Goal: among 11 crystals that contain indium, a crystal with a minimum direct gap of 2.18 eV (within 0.10 eV). Each candidate was run singly with PBE in the unnamed code.

Known from previous calculations, the volume per atom of the candidates was as follows.

```
candidate   structure  volume per atom (Å³)
ScInO3            R3c                12.573
YInB2N4            Cm                12.843
Al3In2Sb5         R3m                32.549
YInPb2Te5        P2_1                36.175
Al3GaInAs5        R3m                24.689
AlIn2P3          P3m1                24.476
GaIn3O6            R3                12.370
TaInPb2O6      P4/mmm                14.227
Ba3In2O6       I4/mmm                17.851
In2Si2O7         C2/m                12.399
GaIn2BP4           Pm                20.980
```

Guide for the choice: in earlier results for crystals that contain indium, those with a larger volume per atom mostly had a smaller minimum direct gap.

First candidate: ScInO3. Its minimum direct gap came out as 2.72 eV.

To bring the value down toward the target, a larger volume per atom was tried: Ba3In2O6, at 17.851 Å³, which gave 1.43 eV.

The last two results, joined by a straight line, placed the target near a volume per atom of 14.782 Å³. The nearest candidate left, TaInPb2O6 at 14.227 Å³, was run next and gave 2.43 eV.

The search ended without a match. The results so far and the rule guiding the search indicated that the wanted crystal should have a volume per atom between 14.227 Å³ and 17.851 Å³, but none of the untried candidates fell in that range. The closest result was that of TaInPb2O6, at 2.43 eV.